# Biaxial strain in the (100) plane as a control parameter for the density of Co2SiSn (Imm2)

For Co2SiSn (Imm2), we look for the biaxial strain in the (100) plane that gives a density of 7.59 g/cm³, accepting a deviation of 0.01 g/cm³. The runs are done with MACE at the MACE-MPA-0 level. The runs can only be carried out at the following settings: -3, -2, -1 and 0 %.

The starting point is 0 %, with a result of 7.43 g/cm³. Known from physics: stretching a crystal usually lowers its density. With the current value too low, the search moves to −2 % and obtains 7.59 g/cm³. Since this value is within the tolerance, we stop here, after two runs.